Here it is shown how one of 9 crystals of space group Cmc2_1 can be found with a maximum zone-centre phonon frequency without LO shift within 30 cm⁻¹ of 1080 cm⁻¹. Each calculation is made with PBEsol in VASP 6.6.1 and covers a single candidate. Before the search is started, the known values of mean nearest-neighbour distance for the candidates are listed, taken from earlier calculations.

| candidate | mean nearest-neighbour distance (Å) |
|---|---|
| Na2GeO3 | 1.931 |
| NaSi2N3 | 1.831 |
| K2S3 | 2.505 |
| Li2S3 | 2.253 |
| Al2O3 | 1.730 |
| GePbO2 | 1.987 |
| CdHg2SeS2 | 2.553 |
| Mg2CdSeS2 | 2.479 |
| Li2PNO2 | 1.701 |

Among crystals of space group Cmc2_1, a larger mean nearest-neighbour distance has mostly been found together with a lower maximum zone-centre phonon frequency without LO shift in earlier results. The search is guided by this rule. To begin with, the maximum zone-centre phonon frequency without LO shift of K2S3 is calculated. It is 449 cm⁻¹. A smaller mean nearest-neighbour distance should bring the value up, so NaSi2N3 is chosen, with 1.831 Å. Its result is 1101 cm⁻¹. The target, 1080 cm⁻¹, is met within the tolerance, so the search ends with this crystal after two runs.